### Maximum zone-centre phonon frequency without LO shift screening across crystals that contain aluminium

Target: maximum zone-centre phonon frequency without LO shift equal to 444.96 cm⁻¹ within 10.00 cm⁻¹, among 10 crystals that contain aluminium. Method PET-OMat-S+D3(BJ), code UPET, one candidate per run.

Earlier calculations give the following mean nearest-neighbour distances for the candidates:

| candidate | mean nearest-neighbour distance (Å) |
|---|---|
| Al2PN (R3m) | 2.022 |
| Al2SeS (Cm) | 2.360 |
| AlGa4As3P2 (R3m) | 2.396 |
| Al2SeS (P6_3mc) | 2.384 |
| YSc2AlN4 (P4/mmm) | 2.092 |
| ScAlInN3 (P2_1) | 1.973 |
| Al2TeSe (P-6m2) | 2.550 |
| AlSe (C2/m) | 2.465 |
| AlIn2SbAs2 (P3m1) | 2.586 |
| Al2O3 (R3m) | 1.871 |

Previous results for crystals that contain aluminium say that a larger mean nearest-neighbour distance mostly means a lower maximum zone-centre phonon frequency without LO shift, at least within this group. The search relies on that. I started with Al2O3. Result: 857.38 cm⁻¹. Too high. Moving to a larger mean nearest-neighbour distance, I ran AlSe (mean nearest-neighbour distance 2.465 Å) and got 458.68 cm⁻¹. A straight line through the last two results puts the target at a mean nearest-neighbour distance of about 2.485 Å. The closest remaining candidate is Al2TeSe (2.550 Å), which gives 446.55 cm⁻¹. That is close enough to 444.96 cm⁻¹ to be within the tolerance, so this crystal is the one sought.